### Required biaxial strain in the (010) plane for a given density of GeSb2Te3Se (Cm)

I need the biaxial strain in the (010) plane at which GeSb2Te3Se (Cm) has a density of 6.683 g/cm³, with a tolerance of 0.010 g/cm³. To find it I ran LDA calculations in CP2K at several settings. For this check, calculations are possible at -3, -2, -1 and 0 % only, and I cannot add intermediate settings.

At -3 % the result is 6.764 g/cm³. The value so far is too high. Since stretching a crystal usually lowers its density, I moved to -2 %, which gave 6.676 g/cm³. This value is acceptable, and I stopped the search. If I interpolate between the runs, 6.683 g/cm³ itself would fall at about -2.08 %.